Calculations with PBE+D3(BJ) in the unnamed plane-wave code are used to find which of 15 bismuth-doped crystals has a substitution energy of 5.2 eV to within 0.2 eV, treating one candidate at a time. Earlier calculations provide the change in volume per atom for every candidate. These values are given in the following table.

```
candidate,crystal structure,defect,change in volume (%)
PtTe2,CdI2 type,"Bi-doped, cell of 27 atoms",0.4
NbWMo2S8,Cm,"Bi-doped, cell of 24 atoms",3.7
Pt3Se4S2,P-3m1,"Bi-doped, cell of 36 atoms",3.4
TaWSe3S,P3m1,"Bi-doped, cell of 24 atoms",4.4
HfSnS4,P-3m1,"Bi-doped, cell of 24 atoms",1.8
WMoSe4,C2/m,"Bi-doped, cell of 24 atoms",5.1
NbWO4,P-6m2,"Bi-doped, +1.5% biaxial strain in the (0001) plane, cell of 24 atoms",0.2
GaSe,R3m,"Bi-doped, +2% biaxial strain in the (0001) plane, cell of 28 atoms",-0.1
GaInTeSe,R3m,"Bi-doped, cell of 28 atoms",-0.2
WS2,P6_3/mmc,"Bi-doped, cell of 24 atoms",3.9
PtSnS4,P-3m1,"Bi-doped, +2% biaxial strain in the (0001) plane, cell of 24 atoms",-1.2
Pt5Se8S2,P-3m1,"Bi-doped, cell of 60 atoms",1.2
NbWSe4,P-6m2,"Bi-doped, cell of 24 atoms",5.1
Mo2TeSe3,P3m1,"Bi-doped, −1.5% biaxial strain in the (0001) plane, cell of 24 atoms",1.9
W2Mo2Te5Se3,Pm,"Bi-doped, cell of 24 atoms",0.0
```

Earlier results for bismuth-doped crystals show that those with a larger change in volume per atom mostly have a higher substitution energy. This guides the choice of candidates.

The first candidate is Bi-doped GaInTeSe, with a calculated substitution energy of 1.2 eV. Because the result lies below the target, the choice falls on a crystal with a larger change in volume per atom, namely Bi-doped TaWSe3S (4.4 %). The calculated value is 4.3 eV. The result lies below the target. Moving to a larger change in volume per atom, the next candidate is Bi-doped WMoSe4 (5.1 %), which gives 5.2 eV. This crystal is therefore the one sought, and the search ends here.